# Finding a crystal with a given Debye temperature among crystals with the cubic perovskite structure

Among 12 crystals with the cubic perovskite structure, which one has a Debye temperature close to 284 K? We accept anything within 20 K. Each run is a PBEsol calculation in Quantum ESPRESSO 7.5.

From earlier calculations, we already know the mean nearest-neighbour distance of each candidate. Here they are.

```
candidate	mean nearest-neighbour distance (Å)
CsMnF3	2.33
BaNbO3	2.21
KBiO3	2.29
KMgF3	2.16
SrHfSe3	2.79
AgWO3	2.11
KMgH3	2.15
CsPbI3	3.39
KGeI3	3.16
MgTiO3	2.06
BaWO3	2.18
GaBiO3	2.08
```

Earlier results give us a hint for crystals with the cubic perovskite structure. Those with a larger mean nearest-neighbour distance mostly have a lower Debye temperature. We let this guide the choice.

The search begins with KMgH3. Its Debye temperature is 618 K. The result is too high, so the next mean nearest-neighbour distance should be larger. KGeI3 has 3.16 Å. It gives 161 K. Fit a line through the two latest results. It suggests a mean nearest-neighbour distance of roughly 2.89 Å. Among the rest, SrHfSe3 is closest with 2.79 Å. That gives 250 K. The value is below the target. Next comes a crystal with a smaller mean nearest-neighbour distance: CsMnF3, at 2.33 Å. Its result is 326 K. Look at the window first. By our rule and the results, the mean nearest-neighbour distance we want sits between 2.33 Å and 2.79 Å. Now look at what is left to try. Nothing untried lands between those two values. The nearest result came from SrHfSe3, with 250 K.